Calculations with HSE06@PBE in GPAW 26.7.0 were used to find the thickness of a film with (111) faces that brought the ionisation energy of Mg2Si (antifluorite) to 3.67 eV, within 0.01 eV. The crystal structures had been relaxed with PBEsol before these calculations. We could run the calculations at 7.3, 11, 14.6 and 18.3 Å, and at no other settings.

A first calculation at 11 Å gave 3.56 eV. Too low. With only one point the direction was not known, so a second run followed at 18.3 Å, giving 3.50 eV.

Since the last step had gone the wrong way, a run on the other side, at 7.3 Å, was made next. It gave 3.67 eV. This result was close enough to the target of 3.67 eV, within the tolerance, and the search was finished.